Setting the pressure to match a wanted band gap for YSc2InO6 (R32)

The question here is at which pressure the band gap of YSc2InO6 (R32) reaches 2.35 eV, within 0.01 eV. We answer it with PBE calculations in VASP 6.6.1. The geometries going into these calculations come from a prior relaxation with PBEsol. The settings available for a run are 0, 4, 8 and 16 GPa, and nothing in between.

To begin, we calculate at 0 GPa. The result is 2.29 eV. With the first run at the end of the range already too low, every remaining candidate lies on one side. The workflow picks 4 GPa and obtains 2.32 eV. A straight line through the last two runs reaches the target at about 8.0 GPa. The nearest available setting is 8 GPa, which gives 2.35 eV. This meets the target within the tolerance. The search took three runs in total.